For GaCuPCl (I2_12_12_1), I searched for the biaxial strain in the (001) plane that sets its effective hole mass to 0.64 mₑ, within 0.01 mₑ, using PBE in CP2K. Only the following settings could be computed: -1.5, -1, -0.5 and 0 %.

The first calculation, at 0 %, comes out at 0.71 mₑ. At the edge of the available range, the first setting gives a value above the target. The search is thus restricted to one side. Setting −1 % is tried next and yields 0.64 mₑ. That meets the target: at −1 %, the value is 0.64 mₑ, after two runs in total.